The aim is to find the biaxial strain in the (001) plane at which ZrHfCl8 (P2) has a volume per atom of 28.4 Å³, to within 0.1 Å³. The runs use rev-vdW-DF2 in CP2K. We can only run the calculations at -1.5, 0, +1.5 and +3 %.

We start at 0 % and get 27.1 Å³. The value so far is too low. Since stretching a crystal usually gives it more volume, we move to +1.5 %, which gives 27.8 Å³. The linear estimate from the last two runs puts the target near +2.8 %. We run at +3 %, the closest setting available, and get 28.4 Å³. That is within the tolerance, and the search ends after three runs.